The aim was to find the pressure at which the density of BaIBr (half-Heusler) reached 4.9 g/cm³, within 0.1 g/cm³. This was done with PBEsol calculations in ABINIT. Runs were possible at 0, 2, 4 and 8 GPa and at no intermediate or further settings.

Starting at 8 GPa, the first result was 5.6 g/cm³. The value so far was too high. Since pressure raises the density, the next run used 4 GPa, which gave 5.2 g/cm³. Since the last step had not gone far enough, the search continued in the same direction to 2 GPa, which gave 4.9 g/cm³. Since this fell within the tolerance, the search stopped after three runs.